### Adjusting the volume per atom of HgSe (zinc blende) by share of Hg replaced by Cd

This section describes a search for the share of Hg replaced by Cd that brings the volume per atom of HgSe (zinc blende) to 28.48 Å³, within 0.04 Å³. All runs use PBEsol in Quantum ESPRESSO. Runs can be carried out at 0, 25, 50, 75 and 100 % only.

The first run, at 100 %, gives 28.23 Å³. At the extreme setting used first, the computed value is too low. The remaining settings lie on a single side, and 75 % is taken next. It gives 28.40 Å³.

The last step went in the right direction but not far enough, so the next run is made further on, at 25 %. It gives 28.76 Å³. The target is enclosed by the runs at 25 % and 75 %. A calculation at 50 %, which lies between them, gives 28.58 Å³. The target of 28.48 Å³ lies between the results for 50 % and 75 %, which are neighbouring settings, but neither result is within the tolerance. The closer of the two is 75 %, with 28.40 Å³. Linear interpolation between the two results places the target at about 64 %.